# Determination of the biaxial strain in the (0001) plane at which ZrNbN2 (P-6m2) attains a prescribed Fermi velocity

The following question is considered: at which biaxial strain in the (0001) plane is a Fermi velocity of 4.257 ×10⁵ m/s obtained for ZrNbN2 (P-6m2), within 0.010 ×10⁵ m/s? It is answered by calculations with PBEsol in VASP. The settings open to calculation are restricted to -1, -0.5, 0, +0.5 and +1 %.

A first calculation is made at 0 %, giving 4.332 ×10⁵ m/s. The value obtained is too high. To establish which way to go, a further run is carried out at +0.5 %, which yields 4.257 ×10⁵ m/s. This value lies within the tolerance of the target, so the search is concluded after two runs.